Choice of pressure for a target band gap of CaS (rock salt)

The band gap of CaS (rock salt) should reach 4.653 eV, within 0.007 eV. The pressure needed for this is found by GLLB-SC calculations in GPAW. The calculations use structures relaxed with r2SCAN. Runs can be made at 0, 0.5, 1, 1.5 and 2 GPa and at no other settings.

We start at 0 GPa and obtain 4.721 eV. With the value of the first run too high at the extreme setting, the search can proceed in one direction only. It continues with 0.5 GPa, giving 4.686 eV. A straight line through the two latest results meets the target near 0.97 GPa, so 1 GPa is run next. It gives 4.652 eV. The result is within tolerance, which ends the search after three runs.

The runs described above are collected below in the order performed.

| pressure (GPa) | band gap (eV) |
|---|---|
| 0 | 4.721 |
| 0.5 | 4.686 |
| 1 | 4.652 |